The share of Se replaced by Te required for a chosen mean nearest-neighbour distance in Sn4Se3S5 (single layer)

Find the share of Se replaced by Te for which the mean nearest-neighbour distance of Sn4Se3S5 (single layer) is 2.65 Å, to within 0.01 Å. The mean nearest-neighbour distance comes from PET-OMat-S calculations in UPET 0.3.1. The available settings are 0, 33.3, 66.7 and 100 %. There are no runs at any other setting.

The first run is at 0 % and gives 2.63 Å. Too low at an extreme setting means the search can only move one way. The next run uses 66.7 % and returns 2.67 Å.

A straight line through the last two runs reaches the target at about 33 %. The nearest available setting is 33.3 %, which gives 2.65 Å. This lies within the tolerance of the target, and the search is done.